We have 10 crystals of space group P4/mmm that contain tin to choose from. We want one with a maximum zone-centre phonon frequency without LO shift of 240.18 cm⁻¹, give or take 30.00 cm⁻¹. Each candidate is calculated in turn with LDA in VASP. The table below gives the known mean atomic mass of each candidate.

| candidate | mean atomic mass (u) |
|---|---|
| Ca2ZrSnO6 | 38.6 |
| TiSnPb2O6 | 67.7 |
| CsSnI2Br | 117.1 |
| TaAlSn2O6 | 54.1 |
| Sr2ZrSnO6 | 48.1 |
| Co2AuSn | 108.4 |
| BaSn2PbO6 | 67.8 |
| Ba2ZrSnO6 | 58.1 |
| Mg2ZrSnO6 | 35.5 |
| Sn2SeS | 87.1 |

Among crystals of space group P4/mmm that contain tin, a higher mean atomic mass mostly goes with a lower maximum zone-centre phonon frequency without LO shift, according to earlier results. That helps us pick the next candidate.

1. First candidate: TaAlSn2O6. Its maximum zone-centre phonon frequency without LO shift is 771.66 cm⁻¹.
2. We are above the target. So we look for a higher mean atomic mass. Co2AuSn, at 108.4 u, gives 246.06 cm⁻¹.

The search is over after two runs: this crystal is the one we were looking for.